The target is a volume per atom of 14.18 Å³ for MoP (WC type), within 0.01 Å³. The setting to vary is the strain along [1-100] under uniaxial stress. Each run uses PET-OMAD-S in UPET 0.3.1. Runs are possible only at -1.5, -0.75, 0, +0.75 and +1.5 %.

Start at 0 %. The result is 14.08 Å³. The value so far is too low. We know that stretching a crystal usually gives it more volume. So the next setting is +1.5 %. It gives 14.17 Å³. This is within the tolerance. The search ends.